# Product of resistivity and mean free path among crystals of space group R-3m that contain carbon

The question addressed here is which of 12 crystals of space group R-3m that contain carbon has a product of resistivity and mean free path of 9.7 ×10⁻¹⁶ Ω m², within 0.5 ×10⁻¹⁶ Ω m². The product of resistivity and mean free path is calculated for one candidate at a time with r2SCAN in the unnamed code.

The volumes per atom of the candidates are known from previous calculations and are given below.

```
candidate  volume per atom (Å³)
Hf2AlC                     16.5
Hf3C2                      14.9
ZrTaC2                     12.0
TaNbC2                     11.2
TiNbC2                     10.7
ZrVC2                      10.9
TiAlC2                      9.9
Ti3C2                      12.1
Ti2AlC                     13.9
HfTiC2                     11.3
Ta3C2                      12.7
Zr3C2                      15.7
```

In crystals of space group R-3m that contain carbon, a larger volume per atom has usually been associated with a larger product of resistivity and mean free path. This observation, limited to crystals of space group R-3m that contain carbon, guides the order in which candidates are examined. The search begins with Zr3C2, for which the calculation gives 20.8 ×10⁻¹⁶ Ω m². Because this value is above the target, the next calculation concerns HfTiC2, whose volume per atom is smaller, at 11.3 Å³. It returns 25.3 ×10⁻¹⁶ Ω m². The calculation for HfTiC2 departs from the target rather than approaching it. This indicates that other factors besides the volume per atom play a part. The search goes on. Since the value exceeds the target, the search turns to a crystal with a smaller volume per atom, namely TiAlC2 (9.9 Å³). The result is 8.7 ×10⁻¹⁶ Ω m². A linear estimate from the last two results puts the target near a volume per atom of 10.0 Å³. Of the candidates still available, TiNbC2, at 10.7 Å³, is closest, and its calculation yields 9.8 ×10⁻¹⁶ Ω m². The result matches the target of 9.7 ×10⁻¹⁶ Ω m², so this crystal is the one sought, found after four runs.